The target is a maximum zone-centre phonon frequency without LO shift of 1027.79 cm⁻¹, with a tolerance of 20.00 cm⁻¹, and the candidates are 10 crystals of space group C222_1. Their maximum zone-centre phonon frequency without LO shift is calculated one by one with PBEsol in VASP 6.6.1.

The following table collects the mean nearest-neighbour distance of every candidate, taken from earlier calculations.

| candidate | mean nearest-neighbour distance (Å) |
|---|---|
| TaAl3O7 | 1.8766 |
| NaLiAl2O4 | 1.8505 |
| SiO2 | 1.6151 |
| SiCO4 | 1.4261 |
| GeO2 | 1.7387 |
| CO2 | 1.3833 |
| SiGeO4 | 1.6490 |
| SnSiO4 | 1.6876 |
| SiSe2 | 2.2919 |
| SnO2 | 1.9368 |

Among crystals of space group C222_1, earlier results show that those with a larger mean nearest-neighbour distance mostly have a lower maximum zone-centre phonon frequency without LO shift. This trend guided the choice of candidates.

Starting with SiO2, the calculated maximum zone-centre phonon frequency without LO shift is 1239.26 cm⁻¹.

The value exceeds the target, and the search therefore moves to a larger mean nearest-neighbour distance. For NaLiAl2O4, with a mean nearest-neighbour distance of 1.8505 Å, the result is 863.55 cm⁻¹.

The last two results define a straight line that reaches the target at a mean nearest-neighbour distance of about 1.7476 Å. Of the candidates not yet calculated, GeO2 (1.7387 Å) is closest, and its result is 1030.41 cm⁻¹.

With this result the search is complete: this crystal is the one that was looked for, and it took three runs to find it.